The question is which of 12 crystals that contain hafnium has a formation energy of -0.363 eV/atom, within 0.050 eV/atom. We calculate the formation energy one candidate at a time with PET-OMat-S in UPET 0.3.1.

From earlier calculations, the candidates have the following values of mean nearest-neighbour distance:

```
candidate    structure  mean nearest-neighbour distance (Å)
Zr2Hf2N3           R3m                               2.2639
HfSiGe            C2/c                               2.6826
Zr2HfTiSi4          Pm                               2.5707
Hf6CN5            C2/m                               2.2582
CaHfPN             R3m                               2.4496
ZrHfSiGe          Pmm2                               2.7322
Zr2HfAl3Ni3       Amm2                               2.5737
Hf2NbCN2          I4mm                               2.2372
Hf4VN3        P6_3/mmc                               2.3350
ScZrHf2           Pmm2                               3.1507
Hf2TaW2C5         C2/m                               2.1991
ZrHf2NbN4         Cmmm                               2.2566
```

Among crystals that contain hafnium, those with a larger mean nearest-neighbour distance mostly have a higher formation energy as well, judging by earlier results. That shapes which candidate we try.

Starting with Zr2HfTiSi4, we get a formation energy of -0.852 eV/atom. That is too low, so we move to a crystal with a larger mean nearest-neighbour distance: ZrHfSiGe, at 2.7322 Å. It gives -0.525 eV/atom. Too low. Next is ScZrHf2, whose mean nearest-neighbour distance is larger at 3.1507 Å, and it gives -0.003 eV/atom. Closing note on this search. The results so far, read together with the guiding rule, put the mean nearest-neighbour distance of the wanted crystal between 2.7322 Å and 3.1507 Å. Among the candidates not yet tried, none has a mean nearest-neighbour distance in that range. Nearest so far: -0.525 eV/atom, for ZrHfSiGe.